# Target volume per atom of Cu3Ag3Sn2 (P-6m2): search over strain along [1-100] under uniaxial stress

At which strain along [1-100] under uniaxial stress does the volume per atom of Cu3Ag3Sn2 (P-6m2) reach 17.028 Å³, within 0.010 Å³? This is determined by calculations with MACE-MPA-0 in MACE. No settings other than -2.4, -1.2, 0, +1.2 and +2.4 % were considered in the calculations.

First, a run at 0 % is performed, giving 17.075 Å³. The next run used -1.2 %, which gave 17.023 Å³. This setting was chosen on the side indicated by physics, since stretching a crystal usually gives it more volume and the preceding value was too high. The deviation from the target is within the tolerance. The search was therefore closed.